# The biaxial strain in the (001) plane required for a prescribed density of states near the Fermi level in RuO2 (rutile)

This search targets a density of states near the Fermi level of 0.457 states/eV per atom (within 0.004 states/eV per atom) for RuO2 (rutile) by varying the biaxial strain in the (001) plane. All runs use r2SCAN in VASP 6.6.1. All structures were relaxed with PBEsol prior to the calculations reported here. Only the settings -2.4, -1.2, 0, +1.2 and +2.4 % could be computed, so the answer has to be chosen from among them.

A first calculation at +1.2 % results in 0.522 states/eV per atom. This is too high, and a single run does not show which direction to take, so I run a second calculation at +2.4 %. It gives 0.584 states/eV per atom. A straight line through the last two runs reaches the target at about -0.1 %. The nearest available setting is 0 %, which gives 0.487 states/eV per atom.

A linear estimate from the last two points gives about -0.7 %. I therefore run at -1.2 %, the nearest available setting, and get 0.464 states/eV per atom. Moving on in the same direction to -2.4 %, since the last step fell short, I find 0.445 states/eV per atom. No setting met the target. The target of 0.457 states/eV per atom lies between the results for -2.4 % and -1.2 %, which are neighbouring settings, but neither result is within the tolerance. The closest is -1.2 %, with 0.464 states/eV per atom. A linear interpolation between the two suggests the target would be reached at about -1.6 %.